Target: density of Sc2Si2O7 (C2/m) at 3.220 g/cm³ ± 0.006 g/cm³. Variable: biaxial strain in the (001) plane. Method PBE, program Quantum ESPRESSO. Runs are available only at 0, +1, +2 and +3 %.

Start at +2 %. Result: 3.239 g/cm³.

The result is too high, and stretching a crystal usually lowers its density. That points to +3 %, which was run next and gives 3.208 g/cm³.

The two neighbouring settings +2 % and +3 % bracket the target of 3.220 g/cm³, yet both results are outside the tolerance, so the search stops here. Nearest result: 3.208 g/cm³, for +3 %. Linear estimate of where the target would be reached: +2.6 %.